## Selection among crystals of three elements by shear modulus

From a set of 9 crystals of three elements, a crystal with a shear modulus of 89.0 GPa is sought, with a tolerance of 5.0 GPa. The shear modulus is computed for one candidate at a time using MACE-MPA-0 in MACE.

The following table gives the mean nearest-neighbour distance of each candidate, taken from previous calculations.

\begin{tabular}{lrr}
\hline
candidate & structure & mean nearest-neighbour distance (Å) \\
\hline
V2WC3 & I4/mmm & 2.06 \\
TiVC & P4/nmm & 2.03 \\
Fe3Co2Rh & Pmma & 2.50 \\
TiTaRu4 & F-43m & 2.68 \\
LuZrN2 & R-3m & 2.32 \\
CoWGe & P3\_112 & 2.54 \\
Cr3MoN2 & Imm2 & 1.95 \\
W4MoC5 & Cm & 2.19 \\
CdRh2Pb3 & Fmm2 & 2.88 \\
\hline
\end{tabular}

For crystals of three elements, previous results indicate that the shear modulus is mostly lower where the mean nearest-neighbour distance is larger. The next candidate is chosen on this basis.

Starting with LuZrN2, the result obtained is 161.6 GPa.

This is too high, so a crystal with a larger mean nearest-neighbour distance is chosen next: TiTaRu4, with a mean nearest-neighbour distance of 2.68 Å. It gives 53.8 GPa.

On a linear estimate from the last two results, the target corresponds to a mean nearest-neighbour distance of about 2.56 Å. The candidate nearest to this is CoWGe, at 2.54 Å, and the calculation gives 25.9 GPa.

The result for CoWGe moved away from the target, contrary to the rule of thumb, which shows that the mean nearest-neighbour distance is not the only factor. The search continues. Since the result falls short of the target, the next candidate should have a smaller mean nearest-neighbour distance. Fe3Co2Rh, at 2.50 Å, is selected and yields 92.2 GPa.

With this result the search is complete after four runs. The crystal matches 89.0 GPa within the tolerance.